Finding the pressure at which H4SeC7 (Pbca) reaches a wanted effective hole mass

Using the unnamed code with r2SCAN+rVV10, we search for the pressure at which the effective hole mass of H4SeC7 (Pbca) equals 0.95 mₑ, allowing 0.03 mₑ. Runs can be performed at 0, 1, 2 and 4 GPa, but not at any intermediate setting.

Starting at 0 GPa, we obtain 1.49 mₑ. A value that is too high at an end setting leaves only one direction open. Moving that way, we try 2 GPa next and find 1.11 mₑ.

Not far enough yet. Continuing to 4 GPa gives 0.95 mₑ. The result falls within the tolerance, and no further runs are needed.

The runs are gathered in the table that follows, in the order they were performed.

| pressure (GPa) | hole mass (mₑ) |
|---|---|
| 0 | 1.49 |
| 2 | 1.11 |
| 4 | 0.95 |